The search concerns PbZrO3 (cubic perovskite): which pressure gives a density of 8.06 g/cm³, within 0.02 g/cm³? It is carried out with PBEsol in the unnamed plane-wave code. Calculations are possible at -2, -1, 0, 0.3, 0.7, 1.5, 3, 5, 7.5 and 10 GPa and at no other setting.

A first run at 0 GPa gives 8.10 g/cm³. The value so far is too high. Since pressure raises the density, -2 GPa was run next. It gave 8.00 g/cm³. A linear estimate from the last two runs puts the target near -0.80 GPa. The closest setting available is -1 GPa, which gives 8.05 g/cm³. This is close enough to the target. The search was completed in three runs.